**Steering ThB6 (Pm-3m) towards a target mean nearest-neighbour distance through the biaxial strain in the (001) plane**

The aim here is to find the biaxial strain in the (001) plane at which ThB6 (Pm-3m) has a mean nearest-neighbour distance of 1.810 Å, give or take 0.002 Å, using calculations with MACE-MPA-0 in MACE. Any answer has to come from a short list, since runs are available at -1.6, -0.8, 0, +0.8 and +1.6 % and nowhere in between.

At 0 %, the starting point, the result is 1.819 Å. Because stretching a crystal usually moves its atoms apart, a value that is too high points towards −1.6 %. Running that setting yields 1.800 Å. If the last two results are joined by a straight line, the target lies at about −0.76 %. The nearest setting available, −0.8 %, gives 1.809 Å. The result is within the tolerance, so the search finishes after three runs.